Which of these 12 films that contain tungsten has a surface energy of 1.421 J/m², within 0.090 J/m²? I calculate the surface energy one candidate at a time, with PBEsol in the unnamed plane-wave code. Earlier calculations give the mean nearest-neighbour distance of each candidate:

| candidate | crystal structure | film | mean nearest-neighbour distance (Å) |
|---|---|---|---|
| Nb2W(001) | I4/mmm | 4.9 Å | 2.6960 |
| WMoN2(10-10) | P-3m1 | 9.8 Å | 2.1086 |
| WSi2(11-20) | P6_222 | 9.9 Å | 2.5227 |
| TiTaWC3(11-20) | P3m1 | 4.6 Å | 2.0928 |
| ZrWC2(11-20) | P-6m2 | 9.3 Å | 2.1335 |
| Ti5Ru4W(110) | P4/mmm | 8.6 Å | 2.5758 |
| WSiC2(11-20) | R3m | 7.7 Å | 1.8867 |
| RuWO4(100) | P-42_1m | 4.8 Å | 1.8675 |
| WPbO4(001) | I4_1/a | 6.0 Å | 1.9041 |
| WMo(100) | C2/m | 13.3 Å | 2.6661 |
| TaW6(010) | Fmmm | 11.2 Å | 2.6957 |
| NbWO4(010) | Cmmm | 3.5 Å | 1.9552 |

My choice follows earlier results for films that contain tungsten, in which the surface energy is mostly higher where the mean nearest-neighbour distance is larger.

I begin with TiTaWC3(11-20) and get a surface energy of 3.544 J/m².

Too high. Moving to a smaller mean nearest-neighbour distance, the next choice is RuWO4(100) (1.8675 Å), which yields 1.463 J/m².

That is the crystal sought. I needed two runs to find it.